At which strain along [001] under uniaxial stress does the mean nearest-neighbour distance of NiSi (Pmmn) come to 2.3090 Å, within 0.0060 Å? Calculations with PBEsol in SIESTA 5.4.2 answer this. The settings that can be run are -4.5, -3, -1.5 and 0 %, and nothing in between.

We start at -4.5 % and obtain 2.2332 Å.

So far the result is too low, and it is known that stretching a crystal usually moves its atoms apart. The search therefore continues with -1.5 % and obtains 2.3080 Å.

This result lies within the tolerance, and the search ends here.